For Si3Ge (P-4m2), the minimum direct gap is to be brought to 1.27 eV, within 0.01 eV, by choosing the shear strain between [110] and [001]. Calculations with HSE06 in PySCF at different settings settle the question. All structures had been relaxed with PBEsol before the properties were calculated with a different method. Here the available settings are 0, +1.5, +3 and +4.5 %, and results exist for no others.

The search opens with a run at 0 %, which gives 1.42 eV. We started at one end of the available settings, and the value there is too high. Only the settings on the opposite side can help, so the next run uses +3 % and yields 1.27 eV. This meets the target of 1.27 eV within the tolerance, which ends the search.